Which share of Ga replaced by In gives AlGa3O6 (R3) the wanted volume per atom

The task was to set the share of Ga replaced by In so that AlGa3O6 (R3) had a volume per atom of 11.523 Å³, within 0.100 Å³. Calculations with PBEsol in the unnamed code answered it. Runs were possible only at 0, 33.3, 66.7 and 100 %.

The search began at 0 %, which gave 9.410 Å³. The first run sat at the edge of the available settings, and its value came out too low. That left one side to search. 33.3 % came next and gave 10.052 Å³. Still short of the target, but in the right direction. We continued to 66.7 %, which gave 10.624 Å³. That moved toward the target, but too little. We went further, to 100 %. It gave 11.544 Å³. The result was close enough to the target of 11.523 Å³. The search ended after four runs. The runs, interpolated, put exactly 11.523 Å³ at about 99.2 %.